### Dependence of the lattice parameter a of Sr2ZnWO6 (Fm-3m) on the pressure

This section determines the pressure that brings the lattice parameter a of Sr2ZnWO6 (Fm-3m) to 7.8952 Å, to within 0.0100 Å, using rev-vdW-DF2 as implemented in CP2K. Calculations are available only at the settings 0, 2, 4 and 8 GPa.

At 4 GPa, the first calculation yields 7.9186 Å.

The value so far is too high. Since pressure usually shortens the lattice parameters, the next run used 8 GPa, which gave 7.8571 Å. Although the target of 7.8952 Å lies between the results for 4 GPa and 8 GPa, which are adjacent settings, neither result is within the tolerance. Of the two, 4 GPa comes closest, giving 7.9186 Å. Interpolating linearly between them, the target would be reached at about 5.5 GPa.